Search over pressure for B2PN (P-6m2). Goal: lattice parameter c 6.9908 Å ± 0.0300 Å. Each run uses r2SCAN+D3(BJ) in GPAW. The available settings are limited to 0, 1, 2 and 4 GPa.

Starting at 0 GPa, the calculation gives 7.2194 Å. The result so far is too high, and pressure usually shortens the lattice parameters. This points to 2 GPa, which gives 6.8144 Å. From a straight line through the two latest results, the target is expected near 1.1 GPa. At 1 GPa, the nearest setting available, the result is 6.9806 Å. The target was 6.9908 Å. This result is within tolerance, and the search stops here.